## Finding the strain along [110] under uniaxial stress that gives SrScB4C4 (P4/m) a set volume per atom

We sought the strain along [110] under uniaxial stress at which the volume per atom of SrScB4C4 (P4/m) reached 10.070 Å³ to within 0.008 Å³, using PBEsol calculations in GPAW. Runs were possible only at -3, -2, -1 and 0 %.

Starting at -3 %, we obtained 10.015 Å³. So far the value had been too low. As stretching a crystal usually gives it more volume, the search continued at -2 %, where the result was 10.069 Å³. This was within the tolerance, and the search ended after two runs.